For Si3P4 (P6_3/m), I want to know at which pressure the lattice parameter a equals 9.7193 Å to within 0.0040 Å. I run VASP with PBE at a series of settings to find out. Runs are possible only at 0, 0.5, 1, 1.5 and 2 GPa, so the answer has to come from these settings.

At 0 GPa I get 9.7843 Å.
The value so far was too high. Since pressure usually shortens the lattice parameters, I moved to 0.5 GPa, on the side this points to, and obtained 9.7617 Å.
On a linear estimate through the last two runs, the target lies at about 1.44 GPa. I used 1.5 GPa, the nearest available, and obtained 9.7183 Å.
Since this is within the tolerance, no further runs were needed.